Our goal was a Young's modulus of 65.87 GPa, within 0.60 GPa, for ZnSe (zinc blende). The question was which share of Se replaced by Te gave this, and we found out by calculation with PBEsol in VASP. We could only run calculations at 0, 25, 50, 75 and 100 %, so we limited the search to these settings.

Our first run was at 0 %. It gave 75.97 GPa. We had started at one end of the range, and the result there was already too high. Because no setting lay further out on that side, the search could only continue in the other direction. The next run used 50 % and returned 65.59 GPa. This was within the tolerance, so the search stopped here. For reference, interpolation between the runs suggested that exactly 65.87 GPa lay at about 48.7 %.